At which pressure does the density of Al2CuAuSe4 (I-4) come to 5.63 g/cm³, within 0.02 g/cm³? This was determined from MACE-MPA-0 calculations performed in MACE 0.3.16. Runs are available at 0, 1, 2 and 4 GPa and at no other settings.

An initial calculation at 2 GPa returned 5.71 g/cm³. It is known that pressure raises the density. With the current value too high, the search moved to 0 GPa, where the result was 5.54 g/cm³. From a linear estimate through the last two runs, the target should be reached at roughly 1.1 GPa. At 1 GPa, the closest accessible setting, the value was 5.63 g/cm³. The result is within the tolerance, and no further runs were needed. In total the search took three runs.